The question is at which biaxial strain in the (001) plane the volume per atom of BaCaSb4 (Pm) reaches 32.667 Å³, within 0.040 Å³. Calculations with PET-OMat-S in UPET answer it. The set of accessible settings is limited to -0.8, 0, +0.8 and +1.6 %.

At 0 %, the first run gives 32.981 Å³. The last result was too high. It follows from physics that stretching a crystal usually gives it more volume. The search accordingly proceeds to -0.8 %. The run gives 32.693 Å³. The tolerance is met. The search concludes with two runs in total.